The volume per atom of YScO3 (P6_3/mmc) as a function of pressure

The aim is to find, by calculation with PBE in VASP, the pressure for which the volume per atom of YScO3 (P6_3/mmc) equals 13.981 Å³ within 0.040 Å³. Calculations are available at 0, 3, 6 and 9 GPa and at no other settings.

The search opens with a run at 0 GPa, which gives 14.308 Å³. So far the result is too high. It is known that pressure lowers the volume per atom, and this points the search toward 6 GPa. The value there is 13.726 Å³. Drawing a straight line through the two latest points, one expects the target at roughly 3.4 GPa. At 3 GPa, the nearest setting available, the calculation gives 14.002 Å³. The target of 13.981 Å³ is thereby met within the tolerance, after three runs in all.

For reference, the table below lists every run in the sequence in which it was made.

| pressure (GPa) | volume per atom (Å³) |
|---|---|
| 0 | 14.308 |
| 6 | 13.726 |
| 3 | 14.002 |